# Setting biaxial strain in the (0001) plane for a target volume per atom in ReMoTe2S2 (P3m1)

The question is at which biaxial strain in the (0001) plane the volume per atom of ReMoTe2S2 (P3m1) reaches 19.250 Å³, within 0.060 Å³. Calculations with PBE+D3(BJ) in VASP answer it. The permitted settings are -4.5, -3, -1.5 and 0 %. Runs at other settings are not possible.

The first run, at 0 %, gives 20.015 Å³. The value so far is too high. It is known that stretching a crystal usually gives it more volume. The next setting is chosen on the side this points to. That setting is −1.5 %. It gives 19.618 Å³. A straight line through the two latest points reaches the target at roughly −2.9 %. The setting −3 % comes closest. The run there gives 19.236 Å³. This lies within the tolerance, and the search ends.